AM05 calculations in SIESTA are run on 11 crystals that contain cadmium, one at a time, until one shows a volume per atom of 14.43 Å³ within 0.70 Å³. The candidates and their known mean atomic masses:

```
candidate	structure	mean atomic mass (u)
Cd3PbTe4	Amm2	131.85
Cd2PCl	R-3m	72.81
Cd2SnTeS2	Imm2	89.21
ZnCdCu2O4	P4/mmm	46.11
Cd4SiGeO8	P3m1	48.45
Cd2SbCl	R-3m	95.51
MgCd2Se3	P6_3mc	81.01
MgCd4HgSe4S2	Cm	87.88
Cd2AsCl	R-3m	83.80
ZnCdPbSe3	P3m1	103.65
BeCdO2	P3m1	38.36
```

The choice follows a trend from earlier results for crystals that contain cadmium: where the mean atomic mass is higher, the volume per atom is mostly larger as well. The first candidate is ZnCdPbSe3, with a volume per atom of 29.34 Å³. The value is too high. Moving to a lower mean atomic mass, we take ZnCdCu2O4, whose mean atomic mass is 46.11 u, and obtain 10.40 Å³. A straight line through the two latest results reaches the target at a mean atomic mass near 58.35 u. Cd4SiGeO8 has the closest mean atomic mass of the remaining crystals, 48.45 u, and yields 13.71 Å³. The value is too low. Moving to a higher mean atomic mass, we take MgCd2Se3, whose mean atomic mass is 81.01 u, and obtain 28.41 Å³. The last result is above the target, so Cd2PCl follows, whose mean atomic mass of 72.81 u is lower. It yields 21.93 Å³. The search ends without a match. Based on the results so far and the rule guiding the search, the wanted crystal should have a mean atomic mass between 48.45 u and 72.81 u, but none of the untried candidates falls in that range. The closest result was that of Cd4SiGeO8, at 13.71 Å³.